Target: a strain normal to the plane of −0.7 % (within 0.1 %) for ScTlS2 (P6_3/mmc). The biaxial strain in the (10-10) plane is varied and each setting is calculated with r2SCAN in the unnamed code. The entries for this crystal cover -2, -1, +1 and +2 % and no other settings.

A first calculation at −2 % yields 1.4 %.

So far the value is too high. It is known that a crystal that is stretched in a plane usually gets thinner across it. Accordingly −1 % is tried next and yields 0.7 %.

The last two results, joined by a straight line, point to about +1.0 %. At +1 %, the nearest setting, the result is −0.6 %.

The result meets the target of −0.7 % within the tolerance. The search is complete.